Which of 11 crystals of space group Cm that contain sulfur has a band gap of 0.64 eV, within 0.06 eV? The band gap is calculated for one candidate at a time, with LDA in CP2K 2026.2.

The formation energy of each candidate is known from earlier calculations and is listed below.

| candidate | formation energy (eV/atom) |
|---|---|
| Zn2CdTe2S | -0.514 |
| Cd4Te3S | -0.413 |
| PbTe3S | -0.065 |
| Mo4Te2SeS5 | -0.807 |
| Ge2TeS | -0.184 |
| Ge3TeSeS | -0.197 |
| Si2SeS3 | -0.644 |
| Ga4Se3S | -0.613 |
| Mo3Se2S4 | -0.961 |
| Mg7HgSe2S6 | -1.224 |
| Cd4TeS3 | -0.560 |

Within crystals of space group Cm that contain sulfur, those with a higher formation energy have mostly shown a smaller band gap in earlier results, and this guides the search.

First in line is Mo3Se2S4, with a calculated value of 0.75 eV. To bring the value down, the search moves to a higher formation energy. With -0.807 eV/atom, Mo4Te2SeS5 is chosen, and it gives 0.60 eV. This is the crystal that was sought, and no further candidates need to be checked.